The density of crystals of two elements and the search for a target value

The question is which of 9 crystals of two elements reaches a density of 5.22 g/cm³, to within 0.40 g/cm³. Each candidate is calculated in turn using PET-OMat-S in UPET.

The following table gives the known mean atomic mass of each candidate.

```
candidate,mean atomic mass (u)
MnW3 (R-3m),151.6
Ge13Sn3 (Cm),81.3
Ni3Ru5 (Pmm2),85.2
SiGe4 (Imma),63.7
TiAu2 (I4/mmm),147.3
V2N (P-31m),38.6
NiCu5 (P4/mmm),62.7
CaH2 (Pnma),14.0
ScCu3 (I4/mmm),58.9
```

The next candidate was chosen using a trend from earlier results for crystals of two elements: a higher mean atomic mass mostly goes with a higher density.

The first candidate is SiGe4, and its density comes out as 4.58 g/cm³.

This is too low, so a crystal with a higher mean atomic mass is next: Ge13Sn3, whose mean atomic mass is 81.3 u. It gives 5.14 g/cm³.

The search stopped here, since this crystal gives the required value within the tolerance.